**Finding a suitable maximum zone-centre phonon frequency without LO shift among crystals that contain rubidium**

The aim is to find, among 11 crystals that contain rubidium, a crystal with a maximum zone-centre phonon frequency without LO shift of 247.3 cm⁻¹, allowing 20.0 cm⁻¹. Calculations with PBEsol in VASP are done for one candidate after another.

For each candidate, the table below lists the volume per atom obtained in earlier calculations.

```
candidate            volume per atom (Å³)
RbYSO (Pmm2)                        27.64
RbMgCuF4 (P4/mmm)                   16.09
RbMgHBr2 (Pmmm)                     23.94
Rb2NaRhF6 (Fm-3m)                   15.17
RbNaMgF4 (P4/mmm)                   16.85
RbMgSb (P4/nmm)                     33.29
Rb2BaZnF6 (P4/mmm)                  20.42
RbNbSe3 (Amm2)                      27.12
Rb2PtF6 (P-3m1)                     16.26
RbHf2AlO6 (P4/mmm)                  14.14
Rb2CdPbCl6 (P4/mmm)                 31.70
```

Earlier results for crystals that contain rubidium show that those with a larger volume per atom mostly have a lower maximum zone-centre phonon frequency without LO shift. This trend guides the choice among the candidates. For RbHf2AlO6, the first candidate, the calculated maximum zone-centre phonon frequency without LO shift is 787.0 cm⁻¹. Since the value is too high, we move to a crystal with a larger volume per atom, namely RbNbSe3 at 27.12 Å³. Its result is 286.3 cm⁻¹. A linear estimate from the last two results suggests a volume per atom near 28.13 Å³. The closest remaining candidate is RbYSO, with 27.64 Å³, which yields 424.5 cm⁻¹. Contrary to the expected tendency, RbYSO lies further from the target. The volume per atom alone does not decide the outcome, and we continue. Being above the target, this result leads us to Rb2CdPbCl6, which has a larger volume per atom of 31.70 Å³. The calculation returns 266.5 cm⁻¹. Since this result falls within the tolerance, this is the crystal that was sought, found after four runs.